**Finding the share of P replaced by Ge that gives BP (R-3m) a wanted maximum gap near the Fermi level**

The aim is to find the share of P replaced by Ge at which BP (R-3m) has a maximum gap near the Fermi level of 0.59 eV, to within 0.03 eV. Runs are made with GFN1-xTB in tblite. Only the following settings can be run: 0, 3.12, 6.25 and 12.5 %.

A first calculation at 0 % gives 1.30 eV. First run: extreme setting, value too high. Only the settings on one side remain, so 3.12 % comes next. Result: 1.12 eV. Drawing a straight line through the last two points puts the target near 12.3 %. We run at 12.5 %, the closest setting, and get 0.61 eV. This meets the target: at 12.5 % the value is 0.61 eV. The search took three runs.